# Solution sheet: pressure and the mean nearest-neighbour distance of Al5AuW2 (P4/mmm)

Task: find the pressure at which Al5AuW2 (P4/mmm) has a mean nearest-neighbour distance of 2.6891 Å, within 0.0030 Å. The runs use LDA in SIESTA. We can run the calculation at 0, 5, 10 and 15 GPa only.

Start at 10 GPa. The result is 2.6691 Å. The result is too low. Recall that pressure usually brings the atoms closer together. We therefore try 5 GPa and get 2.6887 Å. The value lies within the tolerance, so we stop.